Tuning the volume per atom of Ga2O3 (C2/m) through the biaxial strain in the (010) plane

The question for Ga2O3 (C2/m) is this: at which biaxial strain in the (010) plane does its volume per atom come to 11.17 Å³, within 0.02 Å³? Calculations with MACE-MPA-0 in MACE will tell us. The calculations, however, can be carried out only at -1.5, -0.75, 0, +0.75 and +1.5 %, so any answer has to come from among these settings.

Starting at 0 %, we obtain 10.93 Å³. To correct a value that is too low, we use the fact that stretching a crystal usually gives it more volume. It points to +0.75 % as the next setting, for which we find 11.05 Å³.

If we draw a straight line through the last two results, it meets the target at roughly +1.50 %. We therefore run at +1.5 %, the closest setting available, and obtain 11.17 Å³. Since this is within the tolerance of the target, the search ends at this point.

The following table brings together the runs from the preceding discussion, arranged in the order in which they were done.

\begin{tabular}{lr}
\hline
strain (\%) & volume per atom (Å³) \\
\hline
0 & 10.93 \\
0.75 & 11.05 \\
1.5 & 11.17 \\
\hline
\end{tabular}